Which of 10 crystals of space group Imma has a mean nearest-neighbour distance of 2.629 Å, within 0.030 Å? We calculate the mean nearest-neighbour distance one candidate at a time with PET-MAD-S 1.6 in UPET 0.3.1. The mean atomic mass is already known for each candidate and is listed below.

| candidate | mean atomic mass (u) |
|---|---|
| TaVRe | 139.37 |
| MgZnPt | 94.92 |
| SiSn2 | 88.50 |
| Sc2AlInN4 | 35.97 |
| Mg2HfO4 | 41.59 |
| Mg2ZrO4 | 29.12 |
| CoSbO4 | 40.78 |
| Mg2TiO4 | 22.92 |
| ZnCdSnO4 | 51.50 |
| TaW | 182.39 |

Earlier results for crystals of space group Imma show that those with a higher mean atomic mass mostly have a larger mean nearest-neighbour distance, which guides our choice among them.

The first candidate is ZnCdSnO4, with a mean nearest-neighbour distance of 2.053 Å.

The value is too low, and TaVRe, having a higher mean atomic mass of 139.37 u, is therefore examined. It gives 2.679 Å.

The result is above the target. Next is MgZnPt, with a lower mean atomic mass of 94.92 u, giving 2.654 Å.

That matches the target of 2.629 Å, so this is the crystal sought.